Search over share of Ga replaced by Al for Ga8Te3Se3S2 (Pm). Target formation energy: -0.6450 eV/atom within 0.0100 eV/atom. Each run is an r2SCAN+D3(BJ) calculation in GPAW 26.7.0. The choice is limited to 0, 25, 62.5, 87.5 and 100 %. Runs at other settings are not possible.

The first run is at 100 %. It gives -0.6908 eV/atom. Run one was at an extreme setting. The value was below the target. Only one direction is left to search. 87.5 % was tried next. Result: -0.6843 eV/atom. The last two points on a straight line give about 12 % for the target. The run goes to 0 %, the nearest option, and gives -0.5891 eV/atom. Drawing a straight line through the two latest runs points to about 51 %. So the next run is at 62.5 %, which gives -0.6724 eV/atom. A straight line through the last two runs reaches the target at about 42 %. The nearest available setting is 25 %. It gives -0.6128 eV/atom. The target -0.6450 eV/atom lies between the results for 25 % and 62.5 %. These two are neighbours among the available settings. Both results are outside the tolerance. The closest is 62.5 %, at -0.6724 eV/atom. Linear interpolation puts the target at about 45 %.